Which share of Nb replaced by Ta gives Nb (bcc) an entropy at 298 K of 39.17 J/(K·mol of atoms), to within 0.30 J/(K·mol of atoms)? Runs with PET-OMAD-S in UPET 0.3.1 settle the question. Only the settings 0, 25, 50, 75 and 100 % are available for runs.

The first run, at 75 %, gives 42.04 J/(K·mol of atoms).

This lies too high. To learn which way the value moves, a second run at 50 % follows, giving 40.73 J/(K·mol of atoms).

The last two runs, joined by a straight line, suggest about 20 %. The closest available choice is 25 %, and it yields 39.05 J/(K·mol of atoms).

That meets the target within the tolerance. The search ends here, after three runs.